The lattice parameter a of La2ScAl3O9 (Cmmm) should come to 5.227 Å, within 0.003 Å. I searched for the pressure that does this, using MACE-MPA-0+D3(BJ) in MACE. We can only run it at 0, 2, 4 and 8 GPa.

First I tried 4 GPa. The result was 5.256 Å. So far the value is too high. Since pressure usually shortens the lattice parameters, the next setting should be 8 GPa. It gives 5.227 Å. This lies within the tolerance of the target. The search took two runs.